Biaxial strain in the (0001) plane as a route to a target density in AuGe2SbTe5 (P3m1)

For AuGe2SbTe5 (P3m1), we seek the biaxial strain in the (0001) plane at which the density comes to 7.33 g/cm³ within 0.01 g/cm³, using PET-OMat-S calculations in UPET 0.3.1. Calculations are available only at -2, -1, 0, +1 and +2 %, so the answer must be chosen from these settings.

A first calculation at 0 % yields 7.23 g/cm³. Because stretching a crystal usually lowers its density, a value that is too low calls for a move to -2 %. That setting gives 7.33 g/cm³. This meets the target of 7.33 g/cm³ within the tolerance, and no further runs are needed.